The pressure at which the change in volume per atom of CdF2 (fluorite) reaches -6.770 %, within 0.300 %, is determined from WC calculations performed with Quantum ESPRESSO. Only the settings 3, 6, 9 and 12 GPa were accessible to the calculations.

The first run, at 6 GPa, gives -4.783 %. A value above the target is obtained, so a second point is required to establish the trend. At 12 GPa, -8.502 % results. Linear estimation based on the last two runs gives a setting of about 9.2 GPa. The run at 9 GPa, the closest available, results in -6.744 %. With this value, the target of -6.770 % is reached within the tolerance after three runs, and the search was stopped.